### Exercise: setting the density of GaInAsN (R3m) by changing the biaxial strain in the (11-20) plane

The goal is to find the biaxial strain in the (11-20) plane that brings the density of GaInAsN (R3m) to 6.17 g/cm³, with a tolerance of 0.01 g/cm³. Each run is an LDA calculation in CP2K. In this exercise, calculations are limited to -2, -1, 0, +1 and +2 %.

Starting at +2 %, we obtain 6.10 g/cm³. At this point the result is too low, and stretching a crystal usually lowers its density. The search therefore continues with +1 %, which yields 6.13 g/cm³.

From a straight line through the last two points, the target should lie near −0.3 %. The closest setting we can use is 0 %, and there the result is 6.17 g/cm³. This lies within the tolerance of the target, so no further runs are needed.